### Which of the crystals of space group P4/mmm has the required mean nearest-neighbour distance

Among 11 crystals of space group P4/mmm, which has a mean nearest-neighbour distance of 2.259 Å, within 0.040 Å? We calculate the mean nearest-neighbour distance for one candidate after another with r2SCAN in VASP. Each candidate's mean atomic mass, known in advance, is given below.

| candidate | mean atomic mass (u) |
|---|---|
| W3MoO12 | 52.5 |
| Pb4Te2SeS | 149.4 |
| Zr2CO | 52.6 |
| ScMn2AlC | 38.8 |
| CaPbF4 | 53.9 |
| CuPtS2 | 80.7 |
| AgInTe2 | 119.5 |
| La2LuAlO6 | 57.6 |
| Ba2InBiO6 | 69.4 |
| Cs2CaV4O12 | 36.9 |
| IrWO6 | 59.0 |

In earlier results for crystals of space group P4/mmm, crystals with a higher mean atomic mass mostly have a larger mean nearest-neighbour distance. This rule, which applies to crystals of space group P4/mmm, directs the search.

A first calculation, for AgInTe2, yields a mean nearest-neighbour distance of 2.984 Å. The value exceeds the target, so the choice moves to a lower mean atomic mass. IrWO6 (59.0 u) gives 1.888 Å. Drawing a straight line through the last two points gives a target mean atomic mass of about 79.5 u. The candidate closest to this is CuPtS2, with 80.7 u. It yields 2.467 Å. A straight line through the last two results puts the target at a mean atomic mass of about 72.9 u. Of the remaining candidates, Ba2InBiO6 comes nearest (69.4 u). It gives 2.274 Å. This crystal is the one sought, and the search ends.